We seek, among 8 films that contain lead, one with an ionisation energy of 6.232 eV (tolerance 0.009 eV). Candidates are calculated one by one with LDA in PySCF 2.15.1. Before these calculations, the structures were relaxed with PBE. For reference, earlier calculations provide the band gap of every candidate:

| candidate | crystal structure | film | band gap (eV) |
|---|---|---|---|
| Pb2TeS(11-20) | R-3m | 8.9 Å | 1.1 |
| SnPbSeS(11-20) | R3m | 6.4 Å | 0.4 |
| Pb3Te2Se(10-10) | P-3m1 | 11.8 Å | 0.4 |
| Pb4SeS3(10-10) | R-3m | 6.2 Å | 0.4 |
| PbTe(001) | rock salt | 19.7 Å | 1.0 |
| CsPbBr3(100) | I4/mcm | 4.2 Å | 1.9 |
| SnPb2Se2S(11-20) | P3m1 | 6.5 Å | 0.5 |
| GeSn2Pb(11-20) | P3m1 | 4.6 Å | 0.3 |

Earlier results suggest that, for films that contain lead, a larger band gap usually comes with a higher ionisation energy, so we choose accordingly.

Starting with PbTe(001), the calculated ionisation energy is 5.032 eV. Below target, so the next candidate has a larger band gap. This is CsPbBr3(100), at 1.9 eV, giving 6.233 eV. The result agrees with the target of 6.232 eV within the tolerance, so this is the crystal sought.